Goal: among 11 crystals that contain cadmium, find one with a minimum direct gap of 0.8 eV, within 0.1 eV. Minimum direct gap is calculated one candidate at a time with PBEsol+D3 in SIESTA. For each candidate, formation energy is already known from earlier calculations:

| candidate | structure | formation energy (eV/atom) |
|---|---|---|
| CdHgSeS | P3m1 | −0.470 |
| CdPbI4 | P3m1 | −1.029 |
| Cd2TeSe | Pmn2_1 | −0.382 |
| MgCdCl4 | P2/m | −1.651 |
| CaCdF4 | Pmmn | −3.210 |
| MgZnCdS3 | P3m1 | −1.004 |
| Cd5Se2S3 | R3m | −0.629 |
| Mg2Zn3CdO6 | P3m1 | −1.946 |
| Ca2MgCdI2N2 | Cmm2 | −0.954 |
| Li2CdSnS4 | I-42m | −0.977 |
| Cd5Te4Se | I-4 | −0.311 |

Earlier results for crystals that contain cadmium show that a higher formation energy mostly comes with a smaller minimum direct gap. This guides the choice of candidate.

The first crystal calculated is CdPbI4, with a minimum direct gap of 2.3 eV.

The result is above target, so Cd5Te4Se, with a higher formation energy of −0.311 eV/atom, is next. It gives 0.8 eV.

This crystal is the one the search was looking for.